Identifying a crystal with a given band gap among crystals of three elements

Among 10 crystals of three elements, the crystal with a band gap of 7.814 eV, within 0.200 eV, was searched for by calculating candidates individually with r2SCAN50 in VASP. Prior to these calculations, all structures were relaxed with r2SCAN.

The following table gives the known mean atomic mass of each candidate.

| candidate | structure | mean atomic mass (u) |
|---|---|---|
| MgCd2O3 | P-3m1 | 49.52 |
| MgCN2 | P6_3/mmc | 16.08 |
| ScAl5N6 | P-4m2 | 21.99 |
| MgZn2O3 | P-3m1 | 33.84 |
| Ga3In2N5 | R3m | 50.88 |
| ScIn5N6 | P-4m2 | 58.59 |
| Ga3In2P5 | R3m | 59.37 |
| CaMoO4 | I4_1/a | 33.34 |
| CaCN2 | P6_3/mmc | 20.03 |
| Ga4AsP3 | P-43m | 55.84 |

For crystals of three elements, previous calculations indicate that those with a higher mean atomic mass mostly have a smaller band gap, and the next candidate was chosen on this basis.

We began with CaCN2, for which the band gap was calculated to be 7.456 eV. Since the value was too low, MgCN2 was calculated next, its mean atomic mass of 16.08 u being lower. The result was 7.898 eV. This crystal thus satisfies the target of 7.814 eV and concludes the search.